Screening crystals that contain titanium for a target density

One candidate at a time, the density is calculated with MACE-MPA-0+D3(BJ) in MACE until one of 13 crystals that contain titanium gives 4.8 g/cm³ within 0.2 g/cm³. Known in advance for all candidates: the mean atomic mass.

| candidate | mean atomic mass (u) |
|---|---|
| Mg4ZrTiO8 (C2/m) | 26 |
| BaSrTi2O6 (Cm) | 42 |
| Ba2ZrTiO6 (Fm-3m) | 51 |
| TiNiSn (half-Heusler) | 75 |
| ZrHfTi2Pb4O12 (I4mm) | 69 |
| HfTi3O8 (Immm) | 38 |
| TiCO4 (P6_3mc) | 21 |
| Sr2TiSnO6 (P4/mmm) | 44 |
| CaTi2SnO6 (P4/mmm) | 35 |
| BaSrZrTiO6 (F-43m) | 46 |
| LaTiAlSnO6 (F-43m) | 43 |
| BaTiAl2O6 (I-42m) | 34 |
| ZrTi3S8 (Cmmm) | 41 |

Guide for the search: in crystals that contain titanium, earlier results pair a higher mean atomic mass mostly with a higher density.

First candidate: BaSrTi2O6, with a density of 5.5 g/cm³. Since the value is above the target, CaTi2SnO6 follows, with its lower mean atomic mass of 35 u. It gives 4.9 g/cm³. This crystal meets the target within tolerance, found after two runs. End of search.